MoN (NiAs type): finding the strain along [1-100] under uniaxial stress that gives a target volume per atom

The aim was a volume per atom of 9.968 Å³ for MoN (NiAs type), within 0.005 Å³, by varying the strain along [1-100] under uniaxial stress. Calculations used PET-MAD-S 1.6 in UPET 0.3.1. Only -0.75, 0, +0.75 and +1.5 % are available as settings for the runs.

We started at 0 %. This gives 9.999 Å³. It is known that stretching a crystal usually gives it more volume. The result so far was too high, so the next setting was -0.75 %. This gave 9.966 Å³. The search stops here, since the result matches 9.968 Å³ within the tolerance.